Using GPAW at the GLLB-SC level, we looked for a crystal among 10 crystals that contain sulfur whose minimum direct gap is 1.88 eV, within 0.05 eV, one calculation at a time. All structures were relaxed with LDA before these calculations. The table lists the known mean atomic mass of every candidate.

```json
[
  {"candidate": "HgPbS2 (R3m)", "mean atomic mass (u)": 118},
  {"candidate": "Zn8SeS7 (P3m1)", "mean atomic mass (u)": 52},
  {"candidate": "Cd8SeS7 (P3m1)", "mean atomic mass (u)": 75},
  {"candidate": "Zn3SeS2 (Cc)", "mean atomic mass (u)": 57},
  {"candidate": "ZrHfS4 (Pmmn)", "mean atomic mass (u)": 66},
  {"candidate": "Mg3Cd4HgS8 (Pm)", "mean atomic mass (u)": 61},
  {"candidate": "Zn5CdSe3S3 (Cm)", "mean atomic mass (u)": 64},
  {"candidate": "NaBiS2 (I4_1/amd)", "mean atomic mass (u)": 74},
  {"candidate": "Zn2CdS3 (P3m1)", "mean atomic mass (u)": 57},
  {"candidate": "CdPbS2 (R3m)", "mean atomic mass (u)": 96}
]
```

Among earlier results for crystals that contain sulfur, those with a higher mean atomic mass mostly have a smaller minimum direct gap, which guides the choice here.

We began with Zn2CdS3, which gives 2.97 eV. The result is above the target, so we moved to CdPbS2, whose mean atomic mass is higher at 96 u. It gives 3.00 eV. CdPbS2 does not follow the rule of thumb: its result lies further from the target, so the mean atomic mass alone is not enough. We continued. To bring the value down, a crystal with a higher mean atomic mass is needed. HgPbS2, with a mean atomic mass of 118 u, gives 1.87 eV. So this is the one, and the search is complete after three runs.